## Biaxial strain in the (0001) plane as a control on the mean nearest-neighbour distance of GaInAs2 (P3m1)

We ask at which biaxial strain in the (0001) plane the mean nearest-neighbour distance of GaInAs2 (P3m1) reaches 2.5070 Å, within 0.0007 Å, and answer this with calculations using PBEsol in SIESTA. Only the settings -1.5, -1, -0.5 and 0 % enter the calculations, so the answer must come from among them.

At 0 %, the first calculation yields 2.5209 Å. The value so far is too high. Since stretching a crystal usually moves its atoms apart, the search moves to -0.5 %, which gives 2.5162 Å.

Drawing a straight line through the two latest results puts the target near -1.48 %. At -1.5 %, the closest setting on offer, the result is 2.5068 Å. The value now falls within the tolerance, which ends the search after three runs.